### Search over biaxial strain in the (001) plane for a target mean nearest-neighbour distance in ZrSnPb2O6 (I4mm)

The aim is to find the biaxial strain in the (001) plane that brings the mean nearest-neighbour distance of ZrSnPb2O6 (I4mm) to 2.167 Å, within 0.001 Å. We answer this with PBE in VASP. The available settings are limited to -0.5, 0, +0.5 and +1 %.

At 0 %, the first calculation yields 2.163 Å.

So far the result is too low. From physics, stretching a crystal usually moves its atoms apart. This points to +0.5 %, and the run gives 2.167 Å. This lies within the tolerance of the target, and the search ends here.